**Matching a desired substitution energy within a set of point defects in crystals that contain barium**

This search goes through 15 point defects in crystals that contain barium to find one with a substitution energy of 6.657 eV within 0.300 eV. The calculations use SevenNet-0 in SevenNet, one crystal at a time. The table below gives the change in volume per atom of the candidates, as obtained in earlier calculations.

| candidate | crystal structure | defect | change in volume (%) |
|---|---|---|---|
| Ba2ZrTiO6 | Amm2 | Ta-doped, cell of 40 atoms | 0.133 |
| BaCd11 | I4_1/amd | Ag-doped, cell of 24 atoms | -1.080 |
| Ba2ScTaO6 | Amm2 | N-doped, cell of 30 atoms | -0.016 |
| BaSi2 | Pnma | P-doped, cell of 24 atoms | -0.197 |
| BaSrTi2O6 | P4mm | P-doped, cell of 40 atoms | 4.542 |
| BaSnO3 | cubic perovskite | K-doped, cell of 40 atoms | -0.398 |
| Ba2ScNbO6 | Fm-3m | Ti-doped, cell of 40 atoms | -1.350 |
| Ba2YRuO6 | Fm-3m | Hf-doped, cell of 40 atoms | -1.738 |
| Ba5Si3 | P4/ncc | Sr-doped, cell of 32 atoms | -0.516 |
| Ba2ZrNbO6 | P4/mmm | N-doped, cell of 40 atoms | 0.015 |
| Ba2SrZr2SnO9 | Cmmm | F-doped, cell of 30 atoms | 1.645 |
| BaSrO2 | P4/mmm | Y-doped, cell of 32 atoms | -2.782 |
| BaSrPd4As4 | C2/m | Zn-doped, cell of 30 atoms | -0.151 |
| BaAl2Se2S2 | Cccm | O-doped, cell of 28 atoms | -1.863 |
| BaMgCl2F2 | Cm | Se-doped, cell of 24 atoms | 0.652 |

In earlier results for point defects in crystals that contain barium, crystals with a larger change in volume per atom were mostly found to have a higher substitution energy. This is taken into account when selecting the next candidate. The search begins with Hf-doped Ba2YRuO6. Its calculated substitution energy is -1.223 eV. Since the value is too low, the next candidate is P-doped BaSrTi2O6, with a larger change in volume per atom of 4.542 %. Its result is 6.586 eV. This crystal is the one sought, and the search ends with two runs in total.